For Bi4Sb2Te9 (C2/m), the question is which strain along [010] under uniaxial stress gives a band gap of 0.742 eV, to within 0.001 eV. It is answered with B3LYP calculations in VASP 6.6.1. Before the calculations, the structures were relaxed using PBE+D3(BJ). Only the following settings can be calculated: -4.5, -3, -1.5 and 0 %.

At -4.5 %, the first result is 0.572 eV. The first run used a setting at one end of the available range, and its value was too low. Only settings on one side therefore remain, and the next is -1.5 %, which gives 0.743 eV. The result is close enough to the target, and no further runs are needed.